We look for the pressure that gives Ge (P6_3/mmc) a maximum zone-centre phonon frequency without LO shift of 289 cm⁻¹, within 1 cm⁻¹. Each run is a PBEsol calculation in VASP. Runs were possible at a fixed set of settings only. These were 0, 1.5, 3 and 6 GPa.

A first calculation at 0 GPa gives 286 cm⁻¹.

With 1.5 GPa, the value is 293 cm⁻¹. This setting comes next because the first run, at one end of the range, gave a value that was too low. Only one side was left to try.

The search ends without a match. The target of 289 cm⁻¹ lies between the results for 0 GPa and 1.5 GPa, two neighbouring settings. Neither result is within the tolerance. The closest is 0 GPa, with 286 cm⁻¹. A straight line between the two results reaches the target at about 0.6 GPa.